We look for the pressure at which Ti4CdP4S (I4/mmm) has a mean nearest-neighbour distance of 2.3784 Å, within 0.0030 Å, using PBEsol calculations in SIESTA 5.4.2. Calculations are available only at the following settings: 0, 4, 8 and 16 GPa.

The search begins at 0 GPa, with a result of 2.4101 Å. So far the result is too high. It is known that pressure usually brings the atoms closer together. The search therefore continues with 4 GPa and obtains 2.3928 Å.

The linear estimate from the last two runs is about 7.3 GPa. We take 8 GPa, the nearest setting available, and obtain 2.3767 Å. The result is close enough to the target of 2.3784 Å, and the search stops here.